This search goes through 8 crystals of space group P-3m1 that contain antimony to find one with a maximum atomic spin moment of 1.65 μB, within 0.09 μB. Candidates are calculated one by one with PBE, using VASP 6.6.1.

The table below lists the density of states at the Fermi level for each candidate. These values come from earlier calculations.

| candidate | DOS at the Fermi level (states/eV per atom) |
|---|---|
| WMoSb2 | 0.464 |
| ScMn2Sb2 | 0.678 |
| VWSb2 | 0.853 |
| YMn2Sb2 | 1.558 |
| MnWSb2 | 1.367 |
| GdMn2Sb2 | 1.730 |
| CrWSb2 | 0.707 |
| LuMn2Sb2 | 1.484 |

Among crystals of space group P-3m1 that contain antimony, a higher density of states at the Fermi level mostly goes with a larger maximum atomic spin moment, as earlier results show. We use this to choose among the candidates.

Starting with WMoSb2, we obtain 0.31 μB.

To raise the result, we choose a higher density of states at the Fermi level. The candidate VWSb2 (0.853 states/eV per atom) gives 1.61 μB.

This crystal meets the target of 1.65 μB within the tolerance. The search ends here, after two runs.